## Finding the strain along [010] under uniaxial stress that sets the minimum direct gap of PdPtSe3S (P2_1)

The question is at which strain along [010] under uniaxial stress the minimum direct gap of PdPtSe3S (P2_1) reaches 0.521 eV, within 0.020 eV. Calculations with PBEsol in GPAW 26.7.0 answer it. The crystal structures were relaxed with rev-vdW-DF2 before these calculations. Runs are available only at -3, -1.5, 0 and +1.5 %.

The first setting is 0 %. It gives 0.648 eV. The result is too high. To learn the direction, a second run is made at -1.5 %. It gives 0.765 eV.

A straight line through the last two results meets the target near +1.6 %. The run at +1.5 % gives 0.523 eV. This value lies close enough to the target of 0.521 eV. The search is complete.